# Adjusting share of Ga replaced by Al to set the density of GaAs (zinc blende)

The question is at which share of Ga replaced by Al the density of GaAs (zinc blende) equals 4.3 g/cm³, to within 0.1 g/cm³. It is answered by MACE-MPA-0 calculations carried out in MACE. Runs are available only at the following settings: 0, 25, 50, 75 and 100 %.

The first run is made at 25 % and gives 4.7 g/cm³.

The value is too high, and the direction of change is not yet known. A second run at 50 % gives 4.3 g/cm³. This is within the tolerance, and the search ends.